Search among crystals of space group P4mm that contain sulfur for a target density

To identify which of 12 crystals of space group P4mm that contain sulfur had a density of 3.2 g/cm³ within 0.1 g/cm³, the candidates were calculated individually with LDA in CP2K 2026.2. The following table gives the mean atomic mass of each candidate, which was known before the search began.

```
candidate,mean atomic mass (u)
Cd8Te2Se3S3,93
CdCu3S4,54
CuSnS2,62
Fe2SeS,56
Zn3CdS4,55
ZrPbS2F2,67
Na2Mn2CS,33
Na2Mg2CS,23
Cr2SeS,54
Cd4TeSeS2,90
Mn2SeS,55
Co2SeS,57
```

The choice of candidates was guided by earlier results for crystals of space group P4mm that contain sulfur, in which the density was mostly higher where the mean atomic mass was higher.

Cr2SeS was calculated first, and its density was found to be 5.3 g/cm³. Being too high, the result led to the choice of Na2Mg2CS, a crystal with a lower mean atomic mass of 23 u, which yielded 2.2 g/cm³. By a linear estimate from the two latest results, the target corresponds to a mean atomic mass of about 33 u. The closest remaining candidate, Na2Mn2CS at 33 u, yielded 3.2 g/cm³. With this result the search was complete, as the crystal met the target.